To find which of 12 crystals that contain strontium reaches a formation energy of −2.3407 eV/atom (within 0.1000 eV/atom), candidates were run one by one with r2SCAN in VASP 6.6.1. From earlier calculations, the mean nearest-neighbour distance of each candidate is:

<table>
<tr><th>candidate</th><th>structure</th><th>mean nearest-neighbour distance (Å)</th></tr>
<tr><td>KSrZrNbO6</td><td>F-43m</td><td>2.18</td></tr>
<tr><td>Sr2TlAsI2</td><td>P-6m2</td><td>3.32</td></tr>
<tr><td>BaSrTiNbO6</td><td>Pmmm</td><td>2.17</td></tr>
<tr><td>SrLaZr2O6</td><td>I-42m</td><td>2.20</td></tr>
<tr><td>SrAg2Te2</td><td>P-3m1</td><td>2.97</td></tr>
<tr><td>NaSrSb</td><td>half-Heusler</td><td>3.31</td></tr>
<tr><td>SrSi2</td><td>P6/mmm</td><td>2.68</td></tr>
<tr><td>Ba2SrPbO</td><td>P4/mmm</td><td>2.92</td></tr>
<tr><td>SrAg4CS</td><td>P-6m2</td><td>2.37</td></tr>
<tr><td>Sr2CuTeO6</td><td>I4/m</td><td>2.07</td></tr>
<tr><td>SrZr2PbO6</td><td>Fm-3m</td><td>2.25</td></tr>
<tr><td>Sr2Ti2Bi2OF2</td><td>I4/mmm</td><td>2.45</td></tr>
</table>

Among crystals that contain strontium, a larger mean nearest-neighbour distance has mostly gone with a higher formation energy in earlier results, and the search uses this as a guide.

Sr2TlAsI2 was calculated first and gives −1.3704 eV/atom.

That is too high, so a crystal with a smaller mean nearest-neighbour distance is next: SrAg2Te2, with a mean nearest-neighbour distance of 2.97 Å. It gives −0.8662 eV/atom.

The result for SrAg2Te2 moved away from the target, against the rule of thumb, so mean nearest-neighbour distance is not all that counts. The search continues. With the result too high, the search moves to Sr2Ti2Bi2OF2, whose mean nearest-neighbour distance is 2.45 Å, a smaller value. It yields −2.3638 eV/atom.

That matches the target of −2.3407 eV/atom, and the search ends after three runs.